Debye temperature as a selection criterion for crystals of space group Cmmm

This section describes a search among 12 crystals of space group Cmmm for a Debye temperature of 710.5 K, with a tolerance of 20.0 K. Calculations are performed with PET-OMAD-S in UPET, one candidate at a time. Below, each candidate is listed with its mean nearest-neighbour distance from earlier calculations.

\begin{tabular}{lr}
\hline
candidate & mean nearest-neighbour distance (Å) \\
\hline
Sc3GaN4 & 2.1829 \\
BaLaAl8 & 2.7728 \\
W2MoS9 & 2.3222 \\
Li7Ge2 & 2.5788 \\
HfNb2Si3 & 2.5992 \\
TiNbGe2 & 2.5934 \\
Sc3InN4 & 2.2293 \\
CaCu2Pt3 & 2.6238 \\
Sr3Ca3V4O14 & 2.0375 \\
W2MoSe9 & 2.4479 \\
HfNbAl6 & 2.7305 \\
W2MoO9 & 1.9007 \\
\hline
\end{tabular}

Earlier results for crystals of space group Cmmm show that those with a larger mean nearest-neighbour distance mostly have a lower Debye temperature. This is used to guide the choice of candidates.

For Sc3GaN4, the first candidate, the calculated Debye temperature is 767.1 K. The last result exceeds the target. A candidate with a larger mean nearest-neighbour distance is therefore calculated: Sc3InN4 (2.2293 Å), which yields 701.4 K. This is within the tolerance around the target of 710.5 K, so this crystal is the one sought. The search is ended after two runs.